The aim is the shear strain between [1-100] and [0001] that brings the mean nearest-neighbour distance of ZrCo6Si6 (P6/mmm) to 2.3658 Å within 0.0010 Å. The calculations use MACE-MPA-0 in MACE. Calculations are available only at 0, +1.12, +2.25 and +3.38 %.

We begin at 0 %, which gives 2.3727 Å. The first run sat at the edge of the available settings and exceeded the target. The search therefore moved inward to +1.12 %, where the result was 2.3652 Å. This value falls within the tolerance, and no further runs are needed.